**Tuning the mean nearest-neighbour distance of TiC (rock salt) by thickness of a film with (001) faces**

My aim in this section is to find the thickness of a film with (001) faces at which TiC (rock salt) attains a mean nearest-neighbour distance of 2.118 Å, to within 0.001 Å. The calculations were done with PET-MAD-S 1.6, using UPET. The available data are limited to the settings 6.4, 8.6, 10.7 and 12.9 Å.

I started the search at 10.7 Å, where the value comes out as 2.128 Å.
As the value is too high and its dependence on the setting is not yet known, I made a second run at 8.6 Å. It gives 2.120 Å.
The direction was right, the distance too small. Going on to 6.4 Å, I find 2.118 Å.
With this result inside the tolerance, no further runs are needed. The search took three runs.